# A prescribed mean nearest-neighbour distance for ZrCrN2 (P4/mmm) and the biaxial strain in the (001) plane required to reach it

Calculations with LDA, performed with CP2K 2026.2, are used to establish at which biaxial strain in the (001) plane the mean nearest-neighbour distance of ZrCrN2 (P4/mmm) comes to 2.1538 Å within 0.0008 Å. The settings open to calculation are restricted to 0, +0.75, +1.5 and +2.25 %.

The starting point is 0 %, for which 2.1589 Å is found. A value that is too high was obtained in the first run, which used the end point of the range of settings. The remaining settings all lie on one side of it, and +0.75 % is taken next. It gives 2.1534 Å. The tolerance is thereby met, and no further runs are needed. By interpolation between the calculated points, exactly 2.1538 Å would be obtained at about +0.695 %.